The task is to find the share of Hf replaced by Zr at which HfO2 (P2_1/c) has a band gap of 3.94 eV, to within 0.02 eV. The calculations use vdW-DF in SIESTA 5.4.2. All structures had been relaxed beforehand with r2SCAN. The calculations can be set up for the following settings and no others: 0, 25, 50, 75 and 100 %.

At 75 %, the first calculation yields 3.73 eV.

The result falls short of the target. A second run at 25 % is needed to see the trend, and it yields 3.93 eV.

The value is close enough to the target, so the search ends after two runs.